For AlGaIn2O6 (P-6m2), what biaxial strain in the (0001) plane gives a minimum direct gap of 2.68 eV within 0.01 eV? Calculations with r2SCAN, done in the unnamed code, will tell us. The calculations can only be run at the following settings: -1, 0, +1 and +2 %.

At 0 %, the starting point, the calculation yields 2.82 eV. The result lies above the target, but from a single run the right direction is unknown. A run at +1 % gives 2.75 eV. The last two runs define a straight line, and it meets the target at about +2.0 %. Since +2 % is the nearest setting we can use, we run there and find 2.67 eV. That is close enough to the target of 2.68 eV, and no further runs were needed. In total the search took three runs.